I searched 11 films that contain nickel for a maximum atomic spin moment of 2.9 μB, allowing 0.1 μB. The calculations were made with LDA in SIESTA 5.4.2, one candidate after another. The crystal structures had been relaxed beforehand with PBE. From earlier calculations, the density of states near the Fermi level of every candidate is already known. The values are as follows.

```
candidate      crystal structure                    film  DOS within 0.2 eV of the Fermi level (states/eV per atom)
Ni2AgAu(010)                C2/m                   5.5 Å                                                       1.52
FeNiPt(11-20)               P3m1                   5.3 Å                                                       1.16
NiPt(110)                 P4/mmm                  15.4 Å                                                       1.73
FeNi3(111)            Cu3Au type                   4.1 Å                                                       1.27
Fe3Ni2(0001)                R-3m                   8.2 Å                                                       1.44
MnAlNi(11-20)           P6_3/mmc                   8.3 Å                                                       0.93
Fe2NiNO(110)                I4mm                   5.9 Å                                                       0.99
Fe2Ni3(001)                 Immm                  19.0 Å                                                       0.97
FeNi2(11-20)                   –  8 Å, Fe at the surface                                                       1.45
FeCoNi(100)                 I4mm                   3.7 Å                                                       1.36
Ni2Au(100)                  C2/m                  13.1 Å                                                       1.64
```

Among films that contain nickel, a higher density of states near the Fermi level has mostly gone together with a smaller maximum atomic spin moment in earlier results, and this guided the search.

I began with Ni2Au(100), whose maximum atomic spin moment came out as 0.7 μB.

Since this falls short of the target, I turned to a crystal with a lower density of states near the Fermi level, namely FeNiPt(11-20) (1.16 states/eV per atom), and obtained 3.1 μB.

A linear estimate from the last two results gives a density of states near the Fermi level of about 1.20 states/eV per atom. The closest remaining candidate is FeNi3(111), with 1.27 states/eV per atom, which gave 2.9 μB.

That result identifies the crystal I was looking for, and no further candidates were examined.